Searching among films with (11-20) faces for a given electron affinity

Calculations with PBE in GPAW are used to find which of 9 films with (11-20) faces reaches an electron affinity of 8.97 eV, within 0.07 eV. We go through the candidates one by one. We start from values found in earlier calculations. The following table gives the band gap for each candidate.

| candidate | crystal structure | film | band gap (eV) |
|---|---|---|---|
| Sr2AgAuBi2(11-20) | P-6m2 | 9.8 Å | 0.28 |
| CaCuP(11-20) | P6_3/mmc | 4.0 Å | 0.93 |
| Ga2BiAs(11-20) | P3m1 | 6.5 Å | 0.29 |
| LiCuHBr(11-20) | R3m | 7.5 Å | 2.56 |
| CuAgCl2(11-20) | P3m1 | 7.9 Å | 1.34 |
| Ga3AlAs4(11-20) | P3m1 | 6.1 Å | 0.91 |
| BePdF6(11-20) | R-3 | 12.0 Å | 0.23 |
| GaAlAs2(11-20) | R3m | 4.1 Å | 1.76 |
| In2PN(11-20) | P3m1 | 5.8 Å | 0.56 |

In earlier results for films with (11-20) faces, crystals with a larger band gap mostly show a smaller electron affinity. The choice of candidate follows this trend.

We begin with LiCuHBr(11-20). Its electron affinity comes out as 2.57 eV. That is too low, so next we pick a crystal with a smaller band gap: BePdF6(11-20), at 0.23 eV. It gives 9.01 eV. We are now within the tolerance, so this is the crystal the search was meant to find.